Using PBE in CP2K, we look for the pressure that brings the maximum atomic spin moment of CrNiSe2 (P-3m1) to 3.195 μB, within 0.010 μB. The structures used here come from an earlier relaxation with PBEsol, not with the method of the present calculations. Calculations are available at 0, 2.5, 5 and 7.5 GPa and at no other settings.

The first run, at 0 GPa, gives 3.239 μB. The first run used a setting at one end of the range, and its value came out too high. Only settings on one side remain, so the next run uses 2.5 GPa. It gives 3.171 μB. Here the search stops without success. The results for the neighbouring settings 0 GPa and 2.5 GPa fall on opposite sides of 3.195 μB, and both miss the tolerance. The closer one is 2.5 GPa, at 3.171 μB. A straight-line estimate between them gives about 1.6 GPa.